This exercise finds the biaxial strain in the (0001) plane giving Cd2SnPb2Te5 (R3m) a density of 7.65 g/cm³, within 0.01 g/cm³. All runs are PBEsol calculations in VASP. The choice of settings is limited to -1.5, -0.75, 0, +0.75 and +1.5 %.

The search begins at 0 %, with a result of 7.67 g/cm³. The value so far is too high. Since stretching a crystal usually lowers its density, the next run uses +1.5 %. It gives 7.56 g/cm³. Between 0 % and +1.5 % the target must be reached, so +0.75 % comes next. It gives 7.61 g/cm³. The search ends without a setting inside the tolerance. The results for 0 % and +0.75 %, which are neighbours, enclose the target of 7.65 g/cm³. Of these, 0 % comes closest with 7.67 g/cm³. Drawing a straight line between them gives about +0.25 % for the target.